**WSi2 (I4/mmm): the share of Si replaced by Fe required for a prescribed density of states near the Fermi level**

For WSi2 (I4/mmm), we searched for the share of Si replaced by Fe yielding a density of states near the Fermi level of 0.32 states/eV per atom within 0.03 states/eV per atom, with each run calculated at the PBEsol level in the unnamed plane-wave code. Runs can be carried out only at 0, 5.56, 10 and 25 %, with no intermediate settings.

The search starts at 10 % with a result of 0.40 states/eV per atom.

Being too high, this value called for a second run to establish the direction, and at 5.56 % we find 0.31 states/eV per atom.

The value is within the tolerance, which ends the search.